### Target density of Nb4As3P (C2) and the corresponding share of Nb replaced by Ta

For Nb4As3P (C2), the share of Nb replaced by Ta that brings the density to 11.9 g/cm³ within 0.2 g/cm³ was sought through calculations with PBE in VASP 6.6.1. The settings available for the runs are limited to 0, 25, 50, 75 and 100 %.

The first run, at 0 %, gave 7.5 g/cm³. Since the first run, at the outermost setting, gave too low a value, only one direction was left open. Accordingly, 25 % was examined next, and 8.6 g/cm³ was obtained. The last step went in the right direction but not far enough, so the next run was made further on, at 50 %. It gave 9.7 g/cm³.

Since the last step approached the target without reaching it, the setting was moved further, to 75 %, yielding 10.7 g/cm³. The change was in the correct direction but insufficient. A run at 100 %, further along, gave 11.8 g/cm³. The value agrees with the target of 11.9 g/cm³ within the tolerance, and the search was therefore stopped after five runs.